We look for the strain along [001] under uniaxial stress at which ZrTi3Si4Ge4 (C2) has a transverse strain of -0.12 %. A result within 0.02 % of this counts as a match. All runs use PBEsol in Quantum ESPRESSO. We cannot choose any setting we like here. The only ones we can run are -1, -0.5, +0.5 and +1 %.

To start, we run the calculation at -1 %. It gives 0.23 %. Let us use what we know from physics. The current value is too high, and a crystal that is stretched in one direction usually shrinks across it. That points us toward -0.5 %, and the calculation gives 0.12 %. The last two runs define a straight line, and that line reaches the target near +0.59 %. The closest setting on offer is +0.5 %. It gives -0.09 %. The value moved toward the target without reaching it. The next run goes further, to +1 %, and gives -0.18 %. The search ends without a matching setting. The target of -0.12 % lies between the results for +0.5 % and +1 %, which are neighbouring settings, but neither result is within the tolerance. The closer of the two is +0.5 %, with -0.09 %. A straight line between the two results would reach the target at about +0.67 %.